Which of 10 crystals of four elements had an effective hole mass of 0.278 mₑ, within 0.060 mₑ? To find out, we calculated the effective hole mass of one candidate at a time, using PBE in VASP. We began by looking up the band gap of each candidate, which earlier calculations had already provided. These values are collected here.

\begin{tabular}{lrr}
\hline
candidate & structure & band gap (eV) \\
\hline
Mg3CdTe3S & Pmm2 & 1.405 \\
CsGeIBr2 & P4/mmm & 0.611 \\
ZrTiSi2O8 & I-4m2 & 2.468 \\
Mg2Ge2AsP3 & C2 & 1.306 \\
ScAlGaN3 & Cmcm & 1.683 \\
Zn3CdSe2S2 & Pm & 0.843 \\
MgSc2SiO6 & P-6m2 & 2.115 \\
AlGa4InN6 & Cm & 1.529 \\
KLi2AuO2 & Ama2 & 1.566 \\
TaSi2AsO8 & I-4m2 & 2.229 \\
\hline
\end{tabular}

We used a trend seen in earlier results for crystals of four elements: those with a larger band gap mostly had a larger effective hole mass. This guided which candidate we picked. We started with MgSc2SiO6. Its effective hole mass was 1.809 mₑ. This was too high, so next we chose a crystal with a smaller band gap: Zn3CdSe2S2, whose band gap is 0.843 eV. It gave 0.272 mₑ. That was close enough, and we had found the crystal we were after.